Which of the crystals that contain indium has the wanted maximum zone-centre phonon frequency without LO shift

We have 15 crystals that contain indium. We want one whose maximum zone-centre phonon frequency without LO shift is 312.75 cm⁻¹, give or take 10.00 cm⁻¹. Candidates are calculated one by one with PBE+D3 in CP2K 2026.2. Each candidate's mean nearest-neighbour distance is already known from earlier work. Here they are.

```
candidate	mean nearest-neighbour distance (Å)
In3AsP2 (P3m1)	2.59
In2SbP (P3m1)	2.65
In2AsP (P3m1)	2.60
In2AsP (R3m)	2.60
InSb (zinc blende)	2.86
InCuTe2 (I-42d)	2.65
GaInAsN (P3m1)	2.16
InAs (zinc blende)	2.66
AlIn3SbAs3 (P3m1)	2.65
Cs2InAgBr6 (Fm-3m)	2.99
ZnIn2S4 (I-4)	2.40
Ga2InSbN2 (P3m1)	2.14
AlGaInAs3 (Cm)	2.50
AlGaIn2Sb4 (P-4m2)	2.74
AlIn2AsP2 (P3m1)	2.49
```

Earlier results for crystals that contain indium show a pattern. Those with a larger mean nearest-neighbour distance mostly have a lower maximum zone-centre phonon frequency without LO shift. This guides our choice. Our first choice is AlGaInAs3. The calculation gives 346.25 cm⁻¹. Too high. The next candidate should have a larger mean nearest-neighbour distance. We take In3AsP2 (2.59 Å), which gives 318.84 cm⁻¹. That is the crystal we wanted. It took two runs.